**Crystals that contain scandium screened for a wanted effective hole mass**

This section identifies which of 12 crystals that contain scandium has an effective hole mass of 0.441 mₑ, within 0.060 mₑ. We calculated candidates one by one with PBE in SIESTA.

The table below lists the band gap of each candidate from earlier calculations.

```
candidate         band gap (eV)
Sc4SeS2O3 (C2)             1.09
BaLaScO4 (I4mm)            3.03
La2ScAlO6 (I4/m)           3.53
ScAl2InN4 (P3m1)           1.55
LuSc2AlO6 (R3)             4.32
Sc4S3O3 (R32)              1.39
ScSbTe3 (Cc)               0.55
Sc4CdAs4S (R3m)            1.41
ScB3N4 (Cm)                0.83
ScTa2AlO8 (I-4)            3.48
Sc2TaNbO8 (Cmmm)           2.10
YSc5InN7 (Cm)              0.45
```

Earlier results for crystals that contain scandium show that those with a larger band gap mostly have a larger effective hole mass. We used this to guide the choice. The first calculation, for Sc4CdAs4S, gives 2.155 mₑ. To lower the result, we chose ScSbTe3, whose band gap is smaller (0.55 eV). This gives 0.484 mₑ. This is the crystal that was sought.